The task is to find the biaxial strain in the (0001) plane at which Sc3AlInN5 (R3m) has a volume per atom of 11.647 Å³, within 0.030 Å³. Calculations with PET-OMat-S, run in UPET, provide the answer. The available runs cover 0, +1.2, +2.4 and +3.6 % and nothing in between.

A first run at 0 % returns 11.214 Å³.

So far the result is too low, and stretching a crystal usually gives it more volume. That points the search toward +1.2 %, where the value becomes 11.422 Å³.

A straight line through the last two runs reaches the target at about +2.5 %. The nearest available setting is +2.4 %, which gives 11.631 Å³.

The value meets the target of 11.647 Å³ within the tolerance. The search is complete after three runs.